At what strain along [010] under uniaxial stress does TaMo3S8 (Imm2) have a volume per atom of 17.557 Å³, within 0.020 Å³? Calculations with PBE+D3(BJ) in VASP 6.6.1 answer this. Runs exist for -1, -0.5, 0, +0.5 and +1 % only.

The search begins at −1 %, with a result of 17.402 Å³. At this point the value is too low. From physics, stretching a crystal usually gives it more volume, so −0.5 % comes next, with a result of 17.483 Å³. The last two runs, joined by a straight line, point to roughly −0.04 %. 0 % is the closest setting available and yields 17.565 Å³. That result meets the target of 17.557 Å³ within the tolerance, so no further runs are needed.

For reference, the runs appear here in the order in which they were made.

| strain (%) | volume per atom (Å³) |
|---|---|
| −1 | 17.402 |
| −0.5 | 17.483 |
| 0 | 17.565 |